## TaNb3B4 (Pm-3m): solving for the strain along [110] under uniaxial stress at a wanted uniaxial stress

For TaNb3B4 (Pm-3m), I searched for the strain along [110] under uniaxial stress that gives a uniaxial stress of −6.2 GPa within 0.6 GPa, using r2SCAN+D3(BJ) in the unnamed plane-wave code. Only -1.6, -0.8, +0.8 and +1.6 % can be run, and nothing in between.

I began at −0.8 % and got −3.0 GPa.

Current result: too high. More stretching needs more tensile stress, so the correction points one way, and −1.6 % is the next run. It gives −6.0 GPa. That is close enough to −6.2 GPa to be within the tolerance, so no further runs are needed.